A wanted density of states near the Fermi level among crystals of space group P3m1

For 13 crystals of space group P3m1, a density of states near the Fermi level of 0.25 states/eV per atom is sought, within 0.02 states/eV per atom. One candidate at a time is calculated, using LAK in VASP 6.6.1. Before these calculations, the structures had been relaxed with rev-vdW-DF2.

The mean atomic mass of each candidate is available beforehand. It is shown here.

```
candidate    mean atomic mass (u)
Ti2PtTe4Se2                 106.6
MoSnTe4                     120.8
WSnTe4                      135.5
HfMoSnSe6                    96.3
Ta2Si3GeC4                   56.7
Sn2Te2SeS                   100.6
Si3SnC2                      37.8
CdSiNCl                      47.5
NbWSe3S                      91.0
Al2CuGeS5                    38.9
Ti2SbAsTe5                  103.4
AuGe2SbO5                    60.4
ReSnTe4                     135.9
```

It has been found for crystals of space group P3m1 that, where the mean atomic mass is higher, the density of states near the Fermi level is mostly higher as well. This guides the search.

1. A first calculation is made for Si3SnC2. It gives 0.21 states/eV per atom.
2. The result is too low. A higher mean atomic mass is therefore sought. CdSiNCl is chosen (47.5 u), and it gives 0.26 states/eV per atom.

The target of 0.25 states/eV per atom is met by this crystal. The search stops here.